Which of 11 crystals of space group P1 has a maximum zone-centre phonon frequency without LO shift of 671.82 cm⁻¹, within 20.00 cm⁻¹? To answer this, the maximum zone-centre phonon frequency without LO shift is calculated candidate by candidate at the MACE-MPA-0 level using MACE. The candidates are listed below together with their mean nearest-neighbour distance, as obtained in earlier calculations.

```
candidate       mean nearest-neighbour distance (Å)
Li2Sc2SiGe3O12                                1.784
ScInSiSnO7                                    1.837
Si3GeP4SeO                                    2.103
GaInSiGeO7                                    1.765
YInSiGeO7                                     1.788
Li2In2SiGe3O12                                1.794
Na7AgB4O10                                    1.741
Zr3HfO8                                       2.102
ScTiInSiO7                                    1.798
HfV3Se8                                       2.554
MgTiS3                                        2.381
```

Previous results for crystals of space group P1 reveal an inverse correlation: those with a larger mean nearest-neighbour distance mostly exhibit a lower maximum zone-centre phonon frequency without LO shift. This informs the order of evaluation.

We begin with Li2In2SiGe3O12, for which the maximum zone-centre phonon frequency without LO shift is 928.49 cm⁻¹. As this exceeds the target, a crystal with a larger mean nearest-neighbour distance is chosen next: Zr3HfO8, with 2.102 Å, which gives 673.61 cm⁻¹. The result agrees with 671.82 cm⁻¹ within the tolerance, so this crystal is the one sought.